### Which biaxial strain in the (001) plane gives NaLaZr2O6 (I-42m) the wanted density

The density of NaLaZr2O6 (I-42m) should come to 5.021 g/cm³, within 0.020 g/cm³. The question is which biaxial strain in the (001) plane achieves this, and SevenNet-0 calculations in SevenNet 0.13.0 settle it. Runs were possible at a fixed set of values, namely -3, -1.5, 0, +1.5 and +3 %.

The search begins at +1.5 %, which gives 5.121 g/cm³. So far the value is too high. Physics tells us that stretching a crystal usually lowers its density. That points the search toward +3 %. The run there gives 5.012 g/cm³. It lies within the tolerance of the target. No further run is needed. Interpolation between the runs suggests that +2.88 % would give exactly 5.021 g/cm³.